Searching films with (001) faces for a target electron affinity

We searched 9 films with (001) faces for one with an electron affinity of 4.1 eV, within 0.1 eV. Each candidate was calculated in turn with LDA in VASP.

The candidates and their band gap, taken from earlier calculations, are given below.

```
candidate     crystal structure                     film  band gap (eV)
MgSiO3(001)                Pnma                    7.1 Å           3.47
Si(001)                 diamond         12.3 Å, H-capped           0.96
Si5S2O8(001)                  –    9 Å, S at the surface           2.76
Ba2SnO4(001)             I4/mmm                    6.6 Å           2.48
ZrSO(001)                 P2_13                    5.6 Å           2.20
RuP4(001)                   P-1                   11.6 Å           0.16
SrPb2S3(001)                  –   9 Å, Pb at the surface           0.96
PbS(001)                      –  15 Å, Pb at the surface           0.56
ZrHfO4(001)              P2_1/c                   10.7 Å           3.51
```

For films with (001) faces, earlier results show that the electron affinity is mostly smaller where the band gap is larger. The search made use of this.

The first calculation, for ZrSO(001), gives 3.4 eV.

The value is too low. The next candidate, Si(001), has a smaller band gap of 0.96 eV and gives 4.1 eV.

This is the crystal that was sought.